**Search for the biaxial strain in the (001) plane that sets the strain normal to the plane of Al2CdTe2Se2 (C2)**

Using PBEsol in VASP, runs at several settings of the biaxial strain in the (001) plane are made until the strain normal to the plane of Al2CdTe2Se2 (C2) lies within 0.200 % of -1.909 %. Calculations are available only at -3, -1.5, +1.5 and +3 %.

A first calculation at +1.5 % gives -0.988 %.

The value so far is too high. Since a crystal that is stretched in a plane usually gets thinner across it, the next setting is +3 %, which gives -1.826 %.

This meets the target of -1.909 % within the tolerance, and no further runs are needed.